Our task is to find the strain along [001] under uniaxial stress for which the mean nearest-neighbour distance of Al4SbAs3 (P-43m) comes to 2.480 Å, allowing a deviation of 0.001 Å. The calculations are done with PBEsol+D3(BJ) in VASP. Runs were not possible at arbitrary settings. We could use -3, -1.5, 0, +1.5 and +3 % and no others.

We begin at 0 % and obtain 2.476 Å. The result so far is too low. Since stretching a crystal usually moves its atoms apart, the next setting should lie on the side that corrects this, so we ran +3 %, which gave 2.484 Å.

Assuming the result changes linearly through the last two runs, the target lies at about +1.5 %. Using the nearest possible setting, +1.5 %, we obtain 2.480 Å. The value is within the tolerance, which completes the search after three runs.